**The pressure at which Ga2Ge2Se5 (P-3m1) has the wanted volume per atom**

I looked for the pressure at which the volume per atom of Ga2Ge2Se5 (P-3m1) hits 21.29 Å³ (tolerance 0.10 Å³), using rev-vdW-DF2 in VASP 6.6.1. Runs are only available at 0, 2, 4 and 6 GPa.

The first run, at 0 GPa, gives 22.24 Å³. Since pressure lowers the volume per atom and the value so far is too high, 4 GPa is the next setting to try. It gives 20.68 Å³.

Drawing a straight line through the last two results gives about 2.4 GPa. At 2 GPa, the closest setting, the result is 21.34 Å³. That is close enough, so the search stops after three runs.